Goal: a mean nearest-neighbour distance of 1.82 Å ± 0.03 Å among 12 crystals that contain aluminium. Candidates are calculated one by one (MACE-MPA-0, MACE). Each candidate's mean atomic mass is known beforehand and given below.

| candidate | mean atomic mass (u) |
|---|---|
| Al2GaIn3Sb4As2 (C2) | 92.09 |
| MnAlNiSi (F-43m) | 42.17 |
| Al3Ni (P-6m2) | 34.91 |
| AlGaAg2S4 (I-42m) | 55.09 |
| Al3Ni2Cu3 (P-6m2) | 48.62 |
| Al7BN8 (Cm) | 19.48 |
| ScAlGa2N4 (Cm) | 33.43 |
| Al3GaO6 (Cm) | 24.67 |
| AlGaCo2 (P4/mmm) | 53.64 |
| AlP (rock salt) | 28.98 |
| Ti6Al7Co3 (Pmm2) | 40.80 |
| Zn2AlGa3O8 (R-3m) | 35.35 |

For crystals that contain aluminium, earlier results link a higher mean atomic mass mostly to a larger mean nearest-neighbour distance. The next candidate is picked accordingly.

Start with Al3Ni: 2.55 Å. Too high. Next is Al7BN8, whose mean atomic mass is lower (19.48 u). Result: 1.80 Å. This is the crystal sought. The search took two runs.